### Selecting from crystals that contain gallium by volume per atom

The question here is which of 12 crystals that contain gallium has a volume per atom of 17.0 Å³, within 0.7 Å³. The volume per atom is calculated one candidate at a time with PBEsol in SIESTA 5.4.2. The mean atomic mass of each candidate is already known and is listed in the following table.

```
candidate             mean atomic mass (u)
GaBiO3 (P6_3/mmc)                       65
GaCu3O3 (R32)                           44
GaAuHg2Te4 (I-4)                       147
AlGa3AsPN2 (Cm)                         46
GaAgSeS (I2_12_12_1)                    72
ZnGa4CdO8 (F-43m)                       42
NaGaTe2 (I4/mcm)                        87
AlGaInN3 (P3m1)                         42
Zn2GaIn3O8 (R-3m)                       48
AlGaIn3As2P3 (Cm)                       68
GaInS3 (C2/m)                           56
GaIn3Te4 (I-42m)                       116
```

In earlier results for crystals that contain gallium, crystals with a higher mean atomic mass were mostly found to have a larger volume per atom. This is taken into account when selecting the next candidate.

The first candidate is NaGaTe2, and its volume per atom comes out as 27.6 Å³. Since the value is too high, the next candidate is ZnGa4CdO8, with a lower mean atomic mass of 42 u. Its result is 11.1 Å³. From a linear estimate through the last two results, the target lies near a mean atomic mass of 58 u. The closest remaining candidate is GaInS3, at 56 u, which gives 21.3 Å³. A straight line through the last two results places the target at a mean atomic mass of about 50 u. The closest remaining candidate is Zn2GaIn3O8 (48 u), which gives 12.3 Å³. The search was stopped after four runs. Its rule, together with the values obtained, points to a mean atomic mass somewhere between 48 u and 56 u, and no untried candidate lies there. The closest result was the one for GaInS3, which gave 21.3 Å³.